# Determination of the strain along [0001] under uniaxial stress that sets the volume per atom of Zr4Hf2B5C (P3m1)

Calculations with PET-OMat-S in UPET determine which strain along [0001] under uniaxial stress brings the volume per atom of Zr4Hf2B5C (P3m1) to 14.116 Å³, within 0.006 Å³. The settings at which a run can be performed are -3, -2, -1 and 0 %, and no intermediate values are available.

A first calculation at 0 % gives 14.230 Å³. So far the result is too high. It is known that stretching a crystal usually gives it more volume. The next setting is therefore -2 %, and it yields 14.158 Å³. By a linear estimate through the last two points, the target lies at about -3.2 %. The next run uses -3 % and yields 14.120 Å³. That lies within the tolerance, so no further run is needed. Total: three runs.